**Share of Cl replaced by I and the density of NaCl (rock salt)**

The task is to find the share of Cl replaced by I at which the density of NaCl (rock salt) reaches 2.7 g/cm³, within 0.1 g/cm³. PBEsol calculations in Quantum ESPRESSO 7.5 provide the answer. The available runs cover 0, 25, 50, 75 and 100 % and no settings in between.

Starting at 0 %, the result is 2.2 g/cm³. The first run takes the outermost setting and undershoots the target. With settings available on one side only, 50 % comes next and produces 3.1 g/cm³. A linear estimate from the last two results points to roughly 28 %, so the next run goes to 25 %, the closest available setting, and returns 2.7 g/cm³. This is close enough to 2.7 g/cm³ to meet the tolerance, so no further runs follow.